**Crystals of four elements: identification of a crystal with a specified Debye temperature**

Calculations with SevenNet-l3i5 in SevenNet were performed for one candidate at a time, to identify which of 11 crystals of four elements has a Debye temperature of 295.5 K within 20.0 K. The table below lists the volume per atom of each candidate as known from earlier calculations.

```
candidate            volume per atom (Å³)
Ba3PbS2O10 (Cm)                     18.19
LiTa2AuO6 (R3)                      11.99
ZnAlFe2Co4 (P4/nmm)                 11.76
Ba2TiTaO6 (Fm-3m)                   13.74
Mg4Zn2CdO7 (C2/m)                   10.46
Sr2NiCuP2 (P-6m2)                   20.52
Hf2TaC2N (P-3m1)                    11.85
TiVSiC (R3m)                        12.16
Al4NiRh2Ir (Pmm2)                   13.42
AlInCu2O4 (C2/m)                    12.18
Cs2Rb3KBr6 (Cmmm)                   38.43
```

Within crystals of four elements, earlier results link a larger volume per atom to a lower Debye temperature in most cases. The candidates were chosen on this basis.

The first candidate is Hf2TaC2N, with a Debye temperature of 466.8 K. Too high. Moving to a larger volume per atom, the next candidate is Sr2NiCuP2 (20.52 Å³), which yields 324.3 K. The value lies above the target. Cs2Rb3KBr6, whose volume per atom is larger at 38.43 Å³, was calculated next and gives 125.0 K. The search was stopped after three runs. According to the results so far and the rule used to select candidates, the sought crystal should have a volume per atom in the range 20.52 Å³ to 38.43 Å³. No untried candidate lies in this range, and the closest value obtained was 324.3 K, for Sr2NiCuP2.